# Finding the strain along [001] under uniaxial stress at which BaTe (rock salt) reaches the wanted mean nearest-neighbour distance

At what strain along [001] under uniaxial stress does the mean nearest-neighbour distance of BaTe (rock salt) come to 3.472 Å, within 0.001 Å? The runs below, done with PBEsol in VASP 6.6.1, answer this. I should say that runs are possible at 0, +1.2, +2.4 and +3.6 % and at nothing in between.

I started at +1.2 %, which gave 3.480 Å.

This is above the target, but a single run doesn't show which way to move. A second run at +2.4 % gave 3.476 Å.

Going by a straight line through the last two points, the target should be reached near +3.6 %. The nearest available setting, +3.6 %, gave 3.472 Å.

That meets the target within the tolerance, so there was no need to go further. In all, the search used three runs.